Screening of crystals that contain tin for a given mean nearest-neighbour distance

The search covers 11 crystals that contain tin. Mean nearest-neighbour distance is calculated successively with PBE in the unnamed plane-wave code until a value within 0.03 Å of 2.81 Å is found.

The candidates and their known mean atomic mass:

```
candidate      structure  mean atomic mass (u)
Si2Sn3Pb3           P3m1                 129.2
Si2GeSnC2           P3m1                  45.3
Cu4SiGeSn2O12         R3                  39.2
SiSn3                R3m                  96.1
Si14Ge4SnC            P1                  40.7
Ba4ZrTiSn2O12     I4/mmm                  55.9
SiSn            wurtzite                  73.4
Si3Sn2C3            P3m1                  44.7
Mn3SnN              R-3m                  59.5
Ni7Sn4             P-6m2                  80.5
AlNi6Sn2           P-62m                  68.5
```

In earlier results for crystals that contain tin, mean atomic mass and mean nearest-neighbour distance mostly rise together: a higher mean atomic mass means a larger mean nearest-neighbour distance. This informs which candidate is tried. Candidate 1: Ni7Sn4, result 2.52 Å. Since the value is below the target, SiSn3 is chosen for its higher mean atomic mass (96.1 u). Result: 2.69 Å. This is too low, so a crystal with a higher mean atomic mass is next: Si2Sn3Pb3, with 129.2 u. It gives 2.80 Å. This crystal fits the search, which ends after three runs.